## Finding a crystal with a specified density of states near the Fermi level among crystals of space group Imm2

The goal is a crystal with a density of states near the Fermi level of 0.50 states/eV per atom, within 0.03 states/eV per atom. The candidates are 12 crystals of space group Imm2. We compute them one after another with RPBE in SIESTA. We list the candidates together with their known mean atomic masses.

\begin{tabular}{lr}
\hline
candidate & mean atomic mass (u) \\
\hline
TaNbP2 & 84.0 \\
NbWMo2 & 117.2 \\
TiNbMo2 & 83.2 \\
Si2C & 22.7 \\
Si3C & 24.1 \\
CoNiRuSi6 & 43.0 \\
NiIrRuSi6 & 57.8 \\
PdPtCl8 & 58.5 \\
VMoN2 & 43.7 \\
PdPtBr8 & 94.1 \\
VWN2 & 65.7 \\
NiPtRuSi6 & 58.2 \\
\hline
\end{tabular}

The choice of candidates follows a trend in earlier results for crystals of space group Imm2. There, a higher mean atomic mass mostly comes with a higher density of states near the Fermi level. We start with Si3C, which gives 0.11 states/eV per atom. The result is too low. We therefore pick a crystal with a higher mean atomic mass: PdPtCl8, at 58.5 u. It gives 0.77 states/eV per atom. Fitting a straight line to the last two results gives a mean atomic mass of about 44.4 u. Of the candidates left, VMoN2 lies closest with 43.7 u. The calculation returns 0.51 states/eV per atom. This lies within the tolerance, so this crystal is the one looked for.